The objective is to find, among 8 crystals that contain rubidium, a crystal whose Debye temperature is 117.30 K within 6.00 K. Each candidate is calculated separately with LDA in GPAW. The table below lists the known mean atomic mass for each candidate.

```
candidate         structure  mean atomic mass (u)
RbMg4As2P            P4/mmm                    45
RbYS2                  R-3m                    60
RbCaCl3    cubic perovskite                    46
Rb2TeCl6              Fm-3m                    57
RbNiF3     cubic perovskite                    40
RbPbI3     cubic perovskite                   135
CsRbMgSe2             P-4m2                    80
RbScSe2                R-3m                    72
```

Within crystals that contain rubidium, earlier results show a lower Debye temperature for most of those with a higher mean atomic mass. This serves as a guide in choosing among the candidates. The search begins with Rb2TeCl6. Its Debye temperature is calculated as 190.91 K. The result lies above the target, so CsRbMgSe2 is taken next because of its higher mean atomic mass of 80 u. It gives 171.05 K. Since the result exceeds the target, the next candidate should have a higher mean atomic mass. This is RbPbI3 (135 u), which gives 116.84 K. The search is therefore complete, with this crystal as the result after three runs.